Which of 13 crystals with the cubic perovskite structure has an elastic constant C11 of 448.2 GPa within 20.0 GPa? Candidates calculated in turn with PBEsol using VASP 6.6.1.

Candidates with their formation energy, as calculated before:

```
candidate  formation energy (eV/atom)
MgAgF3                        -2.4632
NaNbO3                        -2.5864
BaWO3                         -2.5080
SrCuH3                        -0.3801
TlGeI3                        -0.5407
CsHgBr3                       -1.1384
CsCdCl3                       -1.5278
CaCuH3                        -0.3776
CsCdBr3                       -1.3736
HfSnO3                        -2.5259
CsCdF3                        -2.4558
CaFeH3                        -0.4020
KTaO3                         -2.7618
```

Previous results for crystals with the cubic perovskite structure: higher formation energy, mostly lower elastic constant C11. Used to order the candidates.

1. Run 1, BaWO3: elastic constant C11 400.5 GPa.
2. This is too low, so the next candidate has a lower formation energy: KTaO3, with -2.7618 eV/atom. It gives 455.7 GPa.

This is the crystal sought. Search closed.